Question: which of 9 crystals that contain zinc reaches a minimum direct gap of 2.9 eV, to within 0.1 eV? Candidates are run one after another with PBE0 in VASP 6.6.1. The crystal structures were relaxed with PBEsol before these calculations.

For each candidate, the mean atomic mass is already available:

| candidate | structure | mean atomic mass (u) |
|---|---|---|
| CaMgZnO3 | P3m1 | 30 |
| Zn3HgTe2SeS | P3m1 | 95 |
| ZnCdO2 | P-4m2 | 52 |
| MgZnCd2Te4 | P3m1 | 103 |
| ZnSiN2 | Pna2_1 | 30 |
| Zn2TeS | P3m1 | 73 |
| MgZnCd2O4 | P3m1 | 47 |
| Sc4ZnCdO8 | F-43m | 35 |
| MgZnO2 | Cm | 30 |

In earlier results for crystals that contain zinc, the ones with a higher mean atomic mass have mostly had a smaller minimum direct gap. We use this to pick the next candidate. We start with Zn3HgTe2SeS, which gives 0.9 eV. Too low. We move to a lower mean atomic mass and try ZnCdO2 (52 u), which gives 2.1 eV. Since that is too low, we pick Sc4ZnCdO8, whose mean atomic mass is lower at 35 u. Its result is 5.5 eV. Going by a linear estimate through the last two results, the target needs a mean atomic mass of about 48 u. Next is MgZnCd2O4, closest at 47 u, which gives 2.2 eV. No match this time. For the target (2.9 eV), the results and the selection rule point to a mean atomic mass somewhere between 35 u and 47 u, and none of the candidates left to try lies there. Closest so far: MgZnCd2O4, with 2.2 eV.